The search looks among 12 crystals of space group Amm2 that contain phosphorus for one with an estimated Vickers hardness of 4.16 GPa, within 0.10 GPa. Candidates are calculated one by one with MACE-MPA-0 in MACE.

Earlier calculations give the volume per atom for every candidate, as listed below.

```
candidate   volume per atom (Å³)
AlGa3Sb2P2                 24.90
GaIn3P4                    25.28
Al2GaBP3N                  15.77
GaIn3SbP3                  27.25
Al4AsP3                    21.27
Ga3BP3N                    16.01
Al2Ga2Sb3P                 27.34
GaIn3As3P                  27.45
Al3BP3N                    15.46
Al4SbP3                    22.57
GaIn3Sb2P2                 29.69
Ga2In2SbP3                 25.79
```

For crystals of space group Amm2 that contain phosphorus, earlier results link the volume per atom to the estimated Vickers hardness: where the volume per atom is larger, the estimated Vickers hardness is mostly lower. The choice of candidates follows this.

1. The first candidate is Al4SbP3, with an estimated Vickers hardness of 5.73 GPa.
2. This is too high, so a crystal with a larger volume per atom is next: GaIn3Sb2P2, at 29.69 Å³. It gives 3.20 GPa.
3. A straight line through the last two results puts the target at a volume per atom of about 26.99 Å³. GaIn3SbP3 comes nearest among those left, at 27.25 Å³, and gives 4.05 GPa.
4. The result falls short of the target. Ga2In2SbP3, whose volume per atom is smaller at 25.79 Å³, follows and gives 4.18 GPa.

The search ends with this crystal, which meets the target of 4.16 GPa after four runs.